At which biaxial strain in the (001) plane does the density of states near the Fermi level of CrCoNi2B4 (Pm) reach 0.497 states/eV per atom, within 0.006 states/eV per atom? Calculations with LDA in FLEUR MaX-R8.1 are used to answer this. Before these calculations, all structures were relaxed with PBE. Calculations are available at -1.5, -0.75, 0, +0.75 and +1.5 % and at no other settings.

The first run, at 0 %, gives 0.512 states/eV per atom. Because one result cannot indicate the direction, and this one lies above the target, a second point at -1.5 % is calculated. It comes out at 0.555 states/eV per atom. The linear estimate from the last two runs is about +0.52 %, and the nearest available setting, +0.75 %, yields 0.484 states/eV per atom. For the target of 0.497 states/eV per atom, the search ends without a match. The adjacent settings 0 % and +0.75 % fall on either side of it, neither within the tolerance. Closest is +0.75 %, at 0.484 states/eV per atom, and a straight line between the two results meets the target near +0.40 %.